### Finding the strain along [001] under uniaxial stress that gives ZrNbPb2O6 (P4/mmm) a target mean nearest-neighbour distance

Runs with PET-OMAD-S in UPET 0.3.1 are used to find the strain along [001] under uniaxial stress at which the mean nearest-neighbour distance of ZrNbPb2O6 (P4/mmm) equals 2.2013 Å within 0.0005 Å. Calculations are available only at the following settings: 0, +1, +2 and +3 %.

A first calculation at 0 % yields 2.1944 Å. The value so far is too low. Since stretching a crystal usually moves its atoms apart, the next run moves to +2 %, which gives 2.2023 Å. The runs at 0 % and +2 % lie on either side of the target. At +1 %, in between, we obtain 2.2000 Å. No available setting reaches the tolerance. The results for +1 % and +2 %, which are neighbours, lie on either side of the target of 2.2013 Å. Choosing the closer one gives +2 % with 2.2023 Å. On a straight line between them the target lies at about +1.6 %.